Looking among 11 copper-doped crystals that contain nitrogen for a substitution energy of 1.63 eV within 0.20 eV. Substitution energy is calculated for one candidate at a time, with PBEsol in the unnamed plane-wave code.

Earlier calculations give the change in volume per atom of each candidate:

```
candidate,crystal structure,defect,change in volume (%)
Hf3N4,I-43d,"Cu-doped, cell of 28 atoms",0.003
BN,wurtzite,"Cu-doped, cell of 48 atoms",3.071
CrMo3N4,P-6m2,"Cu-doped, cell of 32 atoms",1.079
MoN,P6_3mc,"Cu-doped, cell of 32 atoms",-0.284
ZnSiN2,Pna2_1,"Cu-doped, cell of 32 atoms",-0.179
NbN,WC type,"Cu-doped, cell of 36 atoms",-0.549
ZnGeN2,Pna2_1,"Cu-doped, cell of 32 atoms",-0.211
Ge3N4,P6_3/m,"Cu-doped, cell of 42 atoms",0.590
Zn3N2,Ia-3,"Cu-doped, cell of 40 atoms",-0.057
GaN,zinc blende,"Cu-doped, cell of 32 atoms",-0.055
ZnH4SeN2,P2_1,"Cu-doped, cell of 32 atoms",-1.494
```

In earlier results for copper-doped crystals that contain nitrogen, the substitution energy is mostly higher when the change in volume per atom is larger. This is used to pick candidates. Run 1 is Cu-doped CrMo3N4, with substitution energy at 2.77 eV. The result is too high, so Cu-doped Ge3N4 follows, its change in volume per atom smaller at 0.590 %. Result 4.85 eV. The result for Cu-doped Ge3N4 goes the wrong way. Change in volume per atom does not decide everything. Search goes on. To bring the result down, Cu-doped ZnH4SeN2 was tried, having a smaller change in volume per atom of -1.494 %. It gives 1.70 eV. This crystal meets the target of 1.63 eV within tolerance. Search ends.